Which of 16 crystals that contain cobalt has a volume per atom of 12.0 Å³, within 0.1 Å³, is determined with PBEsol in VASP 6.6.1, the volume per atom being calculated for one candidate at a time.

For every candidate, the mean atomic mass is already available, as listed below.

| candidate | structure | mean atomic mass (u) |
|---|---|---|
| CaCoO3 | cubic perovskite | 29 |
| HfCoRuSi2 | Cmme | 79 |
| Cd2Co3O5 | I-4m2 | 48 |
| Co2NiMo3 | Cmmm | 77 |
| Co2ReGe | Heusler | 94 |
| Co5Re3 | Pmm2 | 107 |
| CoPtRhRu | P4mm | 114 |
| TaCo2Cu | P4/mmm | 91 |
| Mn5Co9 | P3m1 | 58 |
| AlCoCu | Imma | 50 |
| AlCo | P2_13 | 43 |
| Co2NiPt3 | Cmmm | 127 |
| Co2Mo | P6_3/mmc | 71 |
| ZnFe2Co4Si | R-3m | 55 |
| Co2NiRu | Cm | 69 |
| Li3VCo2O6 | C2/m | 24 |

Earlier results for crystals that contain cobalt show that a higher mean atomic mass mostly goes with a larger volume per atom. This is used to guide the choice. For CoPtRhRu, taken first, the volume per atom is found to be 13.1 Å³. The value lies above the target. The next candidate, TaCo2Cu, has a lower mean atomic mass (91 u) and yields 11.9 Å³. With this result, the search is concluded. This crystal meets the target.